### Lattice parameter c of TaMo5 (Cmmm) as a function of share of Mo replaced by Pb

Question: at which share of Mo replaced by Pb does the lattice parameter c of TaMo5 (Cmmm) reach 3.189 Å, within 0.006 Å? Answered by calculations with PBE in CP2K. Given: calculations can be carried out at 0, 5, 10 and 20 % and at no intermediate or further setting.

Run 1 (10 %): 3.233 Å. The result exceeds the target. To find the direction, a second run is made at 20 %, giving 3.342 Å. A straight line through the last two runs reaches the target at about 6.0 %. The nearest available setting is 5 %, which gives 3.206 Å. Not yet at the target, though moving toward it. Run at 0 %: 3.190 Å. This is within the tolerance, and the search ends.